## Finding a target Fermi velocity for YSe (rock salt) by varying the biaxial strain in the (001) plane

Using r2SCAN in the unnamed code, we calculate the Fermi velocity of YSe (rock salt) at several settings of the biaxial strain in the (001) plane, looking for the one that gives 8.45 ×10⁵ m/s within 0.03 ×10⁵ m/s. Runs are available at -2, -1, 0, +1 and +2 % and at no other settings.

We start at 0 % and get 8.62 ×10⁵ m/s. We are above the target, so we need a second point to see the trend. At −1 % we get 8.74 ×10⁵ m/s. A linear estimate from the last two runs points to about +1.4 %. The nearest setting available is +1 %, and there the result is 8.43 ×10⁵ m/s. We are now close enough to the target of 8.45 ×10⁵ m/s, and the search is complete after three runs.